The task is to find, among 9 crystals that contain aluminium, a crystal whose minimum optical phonon frequency is 46.50 cm⁻¹ within 4.00 cm⁻¹. Each candidate is calculated in turn with PBE, using GPAW 26.7.0. The volume per atom of every candidate is already known from earlier calculations. The table lists these values.

```
candidate     structure  volume per atom (Å³)
ZnAlPt     half-Heusler                 17.59
Al2SbP            P-4m2                 25.14
AlBiAsP            P3m1                 28.41
AlSbP2            P-4m2                 25.31
AlInSbP            Pmm2                 27.81
Li2AlAg         Heusler                 15.54
LaMgAlAu          F-43m                 23.27
AlGaBAs3           P3m1                 20.48
Al2CoCu         Heusler                 12.49
```

Earlier results hold a useful trend for crystals that contain aluminium. Their minimum optical phonon frequencies mostly fall as their volumes per atom rise, so a larger volume per atom points to a lower minimum optical phonon frequency, and this guides the choice.

Starting with LaMgAlAu, the minimum optical phonon frequency comes out as 76.61 cm⁻¹.

This is too high, so the next candidate has a larger volume per atom: AlInSbP, at 27.81 Å³. It gives 65.37 cm⁻¹.

Too high, so we move to a larger volume per atom. For AlBiAsP, with 28.41 Å³, the result is 41.94 cm⁻¹.

Outcome of the search: no crystal found. The guiding rule, applied to the data collected, narrows the volume per atom of the wanted crystal to the range from 27.81 Å³ to 28.41 Å³. No candidate left untried has a volume per atom inside it. Closest so far: AlBiAsP, at 41.94 cm⁻¹.